This page records a search for the pressure that brings the density of Y4MgZnSe8 (F-43m) to 4.74 g/cm³ (tolerance 0.01 g/cm³), using PBE as implemented in VASP. Only the following settings can be computed: 0, 0.5, 1 and 2 GPa.

At 0 GPa, the initial calculation yields 4.58 g/cm³. The result up to this point is too low. Given that pressure raises the density, the setting 0.5 GPa is taken next, and it gives 4.62 g/cm³.

Fitting a straight line to the two most recent points suggests about 2.00 GPa. The closest setting that can be used is 2 GPa, where the result is 4.74 g/cm³. This agrees with the target of 4.74 g/cm³ within the tolerance, and the search ends after three runs.